Target volume per atom of Ba3Nb2O8 (R-3m) and the share of Ba replaced by Sr that yields it

This section determines the share of Ba replaced by Sr that gives Ba3Nb2O8 (R-3m) a volume per atom of 15.8 Å³, within 0.1 Å³, from SevenNet-l3i5+D3(BJ) calculations in SevenNet. The available settings are limited to 0, 33.3, 66.7 and 100 %.

The first run, at 33.3 %, gives 17.2 Å³.

This is too high, and a single run does not show which way to go, so we add a run at 100 %. It gives 15.9 Å³. This value is within the tolerance, which ends the search.